At which pressure does the lattice parameter a of Lu2ScAlO6 (I4/m) reach 5.268 Å, to within 0.006 Å? Calculations with PBEsol in VASP can answer that. Runs are possible at 0, 3, 6 and 9 GPa, and at no other settings.

At 0 GPa, the starting point, the result is 5.353 Å. The result so far is too high, and physics points the way: pressure usually shortens the lattice parameters. Moving accordingly to 3 GPa gives 5.318 Å. Going by a straight line through the last two runs, the target should be near 7.3 GPa. The nearest setting, 6 GPa, produces 5.286 Å. A straight line through the last two runs reaches the target at about 7.7 GPa. The nearest available setting is 9 GPa, which gives 5.256 Å. No available setting hits the target. Between the neighbouring settings 6 GPa and 9 GPa, the results bracket 5.268 Å without either being close enough. Of the pair, 9 GPa comes nearest, at 5.256 Å. Drawing a straight line between the two results suggests the target would be met at about 7.8 GPa.